The task is to find the share of Te replaced by S that brings the band gap of YTlTe2 (R-3m) to 1.32 eV, within 0.01 eV. Each run is a calculation with PBEsol in Quantum ESPRESSO 7.5. Runs are possible at 0, 25, 50, 75 and 100 %, and at no other setting.

At 25 %, the starting point, the value is 0.77 eV. The value is too low, but one run gives no direction. A further run at 75 % is needed. It yields 1.34 eV. The target lies between the results at 25 % and 75 %. The next run is therefore at 50 %, between the two. It gives 1.29 eV. Neither 50 % nor 75 % gives a result within the tolerance, although the target of 1.32 eV lies between them. No other setting lies in between. The closest result is 1.34 eV, from 75 %. A straight line between the two points meets the target near 65 %.